Which biaxial strain in the (001) plane gives Zn8Te3Se3S2 (Pm) a volume per atom of 23.148 Å³, within 0.060 Å³? Runs with Stillinger-Weber in LAMMPS 22 Jul 2025 settle it. The search is limited to -4.5, -3, -1.5 and 0 %, as runs at other settings are not possible.

First run: -1.5 %, result 23.850 Å³. The current value is too high. It is known that stretching a crystal usually gives it more volume. This points to -4.5 %, and the run there gives 23.140 Å³. The result lies within the tolerance, so no further run is needed. Between the runs, the target of 23.148 Å³ lies at about -4.47 %.